This search covers 13 crystals of space group P2_12_12_1. The aim is a density of 8.14 g/cm³, within 0.20 g/cm³, calculated with PBEsol in VASP 6.6.1, one crystal after another.

Each candidate comes with a known mean atomic mass, as follows:

| candidate | mean atomic mass (u) |
|---|---|
| Na2PbO2 | 57.0 |
| SnF2 | 52.2 |
| ScAgSe2 | 77.7 |
| SeO2 | 37.0 |
| Na2SnO2 | 39.3 |
| LaAgSe2 | 101.2 |
| LuAgSe2 | 110.2 |
| TeO2 | 53.2 |
| La2WO6 | 62.0 |
| Na2GeO2 | 30.1 |
| Ag2S | 82.6 |
| ZrHfO4 | 55.6 |
| Ag2Se | 98.2 |

The choice follows a trend from earlier results: in crystals of space group P2_12_12_1, the mean atomic mass and density mostly rise together, so a higher mean atomic mass points to a higher density.

1. The calculation for Na2SnO2, our first pick, gives 4.00 g/cm³.
2. We need a higher value and turn to LaAgSe2, with a higher mean atomic mass of 101.2 u. It returns 6.36 g/cm³.
3. Below target, so a higher mean atomic mass is next: LuAgSe2 (110.2 u) gives 8.00 g/cm³.

That settles it. This crystal is the one sought, found after three runs.